We want the pressure at which TiCu (WC type) has a lattice parameter c of 4.546 Å, give or take 0.004 Å, and find it with MACE-MPA-0 in MACE 0.3.16. We can run calculations at 0, 1.5, 3 and 4.5 GPa and at no other settings.

Starting at 0 GPa, the result is 4.597 Å.

The value so far is too high. Since pressure usually shortens the lattice parameters, the next run moves to 1.5 GPa, which gives 4.576 Å.

Drawing a straight line through the last two results puts the target at roughly 3.6 GPa. We therefore run at 3 GPa, the closest setting available, and get 4.555 Å.

Right direction, not far enough: the next run goes on to 4.5 GPa and gives 4.534 Å.

No setting meets the tolerance. The target of 4.546 Å lies between the results for 3 GPa and 4.5 GPa, which are neighbours among the available settings, but neither is close enough. The nearer of the two is 3 GPa, at 4.555 Å. A straight line between the two results reaches the target at about 3.6 GPa.